## A screen of crystals of three elements for a given minimum direct gap

We search among 9 crystals of three elements for one with a minimum direct gap of 1.16 eV. A difference of 0.10 eV is allowed. Each candidate is calculated in turn with HSE06@PBE in GPAW. We did not relax the structures again. They had been relaxed with PBEsol before. The mean atomic mass is already known for every candidate. The table lists it.

```
candidate,structure,mean atomic mass (u)
Al2B3N5,C2,16
AlGaO3,R3m,29
Al2SiO5,P-1,20
Mg4Ta2O9,P-3,40
AlGa2Sb3,Imm2,89
Mg4Te3Se,Pm,70
Hf3SiO8,P2/m,58
Ba3SeO2,I4/mmm,87
Zn4SeS3,Pm,55
```

For crystals of three elements, earlier results link mean atomic mass and minimum direct gap. Where the mean atomic mass is higher, the minimum direct gap is mostly smaller. This helps us pick candidates. The search begins with AlGaO3, which gives 4.68 eV. The value is above the target. Next comes Mg4Te3Se, whose mean atomic mass is higher at 70 u. The result is 2.87 eV. The result is too high. A crystal with a higher mean atomic mass should help. We choose AlGa2Sb3, at 89 u, and get 1.14 eV. The result is close enough to 1.16 eV, and the search stops here.